**Finding the biaxial strain in the (010) plane at which CdHgTeSe (Pmm2) reaches the wanted volume per atom**

We look for the biaxial strain in the (010) plane at which CdHgTeSe (Pmm2) has a volume per atom of 33.01 Å³, within 0.05 Å³. All runs use r2SCAN in VASP 6.6.1. The available settings are limited to 0, +1, +2 and +3 %.

The first run, at 0 %, gives 32.28 Å³. It is known that stretching a crystal usually gives it more volume. With the value too low, the next setting is +2 %, and it gives 32.98 Å³. That lies within tolerance of the target of 33.01 Å³. The search ends after two runs.